For 11 zinc vacancies, the defect formation energy is calculated successively with SevenNet-0 in SevenNet until one is found with a value of 3.447 eV, within 0.100 eV. The table below lists the outward shift of the neighbours of every candidate, taken from earlier calculations.

```
candidate	crystal structure	defect	mean outward shift of neighbours (Å)
Mg3ZnO4	R-3m	Zn vacancy, cell of 31 atoms	0.082
MgZnSiO4	Imma	Zn vacancy, cell of 27 atoms	0.075
MgZn2BeS4	R3m	Zn vacancy (site 1 of 2), cell of 31 atoms	-0.085
LiZn2Ru	Heusler	Zn vacancy, cell of 31 atoms	-0.107
Zn5TeC2	P-62m	Zn vacancy (site 2 of 2), −2% biaxial strain in the (0001) plane, cell of 23 atoms	0.078
MgZnCd2O4	Amm2	Zn vacancy, cell of 31 atoms	0.386
ZnGa2O4	spinel	Zn vacancy, cell of 27 atoms	0.092
MgZn5O6	Cm	Zn vacancy (site 2 of 5), cell of 35 atoms	0.306
ZnCdO2	Cm	Zn vacancy (site 3 of 3), cell of 35 atoms	0.453
MgZnGe2O6	R3	Zn vacancy, cell of 39 atoms	0.091
TiZnO3	R-3	Zn vacancy, cell of 39 atoms	0.112
```

For zinc vacancies, the outward shift of the neighbours and the defect formation energy have been found to rise together in most cases, which informs the selection of the next candidate. Starting with the Zn vacancy in MgZnSiO4, the calculated defect formation energy amounts to 4.271 eV. Since the value exceeds the target, the search turns to a crystal with a smaller outward shift of the neighbours, namely the Zn vacancy in MgZn2BeS4 (−0.085 Å). The result is 3.432 eV. This crystal thus satisfies the condition of the search, which ends here.